Calculations with r2SCAN+D3(BJ) in VASP were performed for one candidate at a time, to identify which of 11 crystals that contain indium has a density of 5.51 g/cm³ within 0.05 g/cm³. For all candidates, the mean atomic mass is already known and is given in the following table.

```
candidate           mean atomic mass (u)
In2TeSe (P6_3mc)                     109
In2SeS (P-6m2)                        85
In4TeSeS2 (Cm)                        91
Ga5InSe6 (Cm)                         78
InGeP (P6_3/mmc)                      73
In3TeSeS (Cm)                         97
InB4As2N3 (Cm)                        35
InB7N8 (P-6m2)                        19
Ga2In4Se9 (C2/m)                      87
Ga5In3Se6S2 (P3m1)                    77
GaInAsP (P3m1)                        73
```

Earlier results for crystals that contain indium show that those with a higher mean atomic mass mostly have a higher density. This trend guided the choice of candidates.

The calculation for Ga5In3Se6S2, taken first, yields 5.00 g/cm³.

To raise the result, a candidate with a higher mean atomic mass was selected: In3TeSeS, with 97 u. It gives 5.17 g/cm³.

This is below the target, so a crystal with a higher mean atomic mass was chosen next: In2TeSe, whose mean atomic mass is 109 u. It gives 5.52 g/cm³.

This crystal is the one sought, and the search ends after three runs.